Searching among films with (100) faces for a wanted work function

This section searches 13 films with (100) faces for one with a work function of 5.0 eV. A deviation of 0.1 eV is allowed. Each candidate is calculated separately with PBEsol in GPAW.

The next table shows one value per candidate. It is the mean nearest-neighbour distance, taken from earlier calculations.

```
candidate,crystal structure,film,mean nearest-neighbour distance (Å)
TiNbCu2(100),P2/m,9.6 Å,2.6097
ZrGa3(100),–,"10 Å, Ga at the surface",2.7293
AlGa(100),Cmmm,10.1 Å,2.8630
NbSiAs(100),P4/nmm,6.9 Å,2.5581
NbW(100),Cmmm,4.8 Å,2.6531
Al4CuRu(100),P2_1/m,12.4 Å,2.4803
FeCo4(100),C2/m,7.1 Å,2.3975
Ta2AlGa4In(100),–,"8 Å, In at the surface",2.7109
WSiGe(100),I4mm,9.8 Å,2.5909
WP(100),Pnma,11.4 Å,2.4433
Li2CdAg(100),F-43m,6.9 Å,2.6999
GaSn2Pb2(100),P2/c,6.1 Å,2.8191
TiSi(100),Cmmm,7.2 Å,2.6211
```

We use a trend to guide the search. For films with (100) faces, earlier results link a larger mean nearest-neighbour distance to a smaller work function in most cases.

1. I started with Li2CdAg(100). The calculation gives 3.7 eV.
2. The value lies below the target. A crystal with a smaller mean nearest-neighbour distance is therefore next. This is WP(100), at 2.4433 Å. The result is 5.0 eV.

This crystal meets the target. No further candidates need to be checked.